## Dependence of the mean nearest-neighbour distance of GeO2 (P3_121) on share of O replaced by Se

Calculations with r2SCAN in the unnamed plane-wave code locate the share of O replaced by Se that brings the mean nearest-neighbour distance of GeO2 (P3_121) to 1.85 Å, within 0.06 Å. Results are available solely for 0, 66.7, 83.3 and 100 %.

A first calculation at 100 % yields 2.38 Å. With the first run at the end of the range already too high, the remaining candidates lie on one side. Of these, 83.3 % comes next and gives 2.18 Å. A straight line through the last two runs reaches the target at about 56 %, and the nearest available setting, 66.7 %, gives 2.04 Å. The last step went the right way but not far enough, so 0 % is next, giving 1.74 Å. No available setting reaches the target of 1.85 Å. The neighbouring settings 0 % and 66.7 % give results on either side of it, but neither lies within the tolerance. The closest is 0 %, with 1.74 Å, and a straight line between the two results reaches the target at about 24 %.